**Finding the strain along [100] under uniaxial stress that gives ZrHf3O8 (Amm2) a target density**

At which strain along [100] under uniaxial stress does the density of ZrHf3O8 (Amm2) reach 9.48 g/cm³, within 0.01 g/cm³? This is answered here by calculations with optB88-vdW in CP2K 2026.2. For reference, the available settings are -1.6, -0.8, 0, +0.8 and +1.6 %, and no others.

A first run is made at 0 %. The result is 9.43 g/cm³. It is known that stretching a crystal usually lowers its density. With the current value too low, the next setting to try is −0.8 %, which yields 9.45 g/cm³. From the last two runs, a linear estimate gives roughly −2.00 %. The next run is at −1.6 %, the nearest available setting, with a result of 9.47 g/cm³. The value is now close enough to 9.48 g/cm³, and the search ends after three runs.